To find which of 10 crystals that contain selenium reaches an effective hole mass of 0.196 mₑ to within 0.008 mₑ, candidates were calculated in turn using GLLB-SC as implemented in GPAW. The underlying structures are those obtained from an earlier relaxation with PBEsol. The candidates and their minimum direct gap, as known from earlier calculations, are set out below.

\begin{tabular}{lr}
\hline
candidate & minimum direct gap (eV) \\
\hline
Mg5Cd3Se8 (P222) & 3.4 \\
Zn6SeS5 (P3m1) & 2.9 \\
Li2Se (antifluorite) & 5.9 \\
Mg2Cd2Te3Se (Fmm2) & 2.6 \\
Ge2Bi2Te4Se (Cm) & 0.7 \\
MgZn5Se6 (P3m1) & 2.5 \\
MgZnTeSe (R3m) & 2.9 \\
ScAgSe2 (P-3m1) & 2.1 \\
ZnCdSe2 (P3m1) & 1.6 \\
Tl2SnSe3 (P-1) & 1.5 \\
\hline
\end{tabular}

For crystals that contain selenium, earlier calculations indicate that the effective hole mass is mostly larger where the minimum direct gap is larger. The search made use of this.

The first candidate is Li2Se, whose effective hole mass comes out as 0.668 mₑ. Since the value exceeds the target, the next candidate is Ge2Bi2Te4Se, whose minimum direct gap is smaller at 0.7 eV. Its result is 0.193 mₑ. Its result meets the target of 0.196 mₑ within the tolerance, which identifies it as the crystal sought.